In this section I look among 12 crystals of space group C2/m that contain platinum for one whose Young's modulus is 124 GPa, to within 4 GPa. Each candidate was calculated in turn with PET-MAD-S 1.6, using UPET 0.3.1.

The table below gives the volume per atom for each candidate, as obtained in earlier calculations.

```
candidate    volume per atom (Å³)
Li2PdPt2SN8                  10.7
Li2Pd2PtSN8                  10.6
Cs2PdPt2S4                   27.4
Ag2Pt3                       16.1
CuAu2Pt3                     15.4
CdPd2Pt                      16.0
Hf4CdPt                      20.3
MgPtSe2                      21.0
Zr2PtSnS8                    23.0
PdPt4                        15.3
ZnPtSe2                      20.6
HfTiPt2S8                    20.7
```

For crystals of space group C2/m that contain platinum, previous results indicate that the Young's modulus is mostly lower when the volume per atom is larger. This tells me which candidate to take next. I began with Zr2PtSnS8, for which the Young's modulus comes out as 65 GPa. As the value is too low, I went on to CdPd2Pt, whose volume per atom of 16.0 Å³ is smaller. The calculation gives 123 GPa. This is the crystal I was looking for, so the search ends here, after two runs.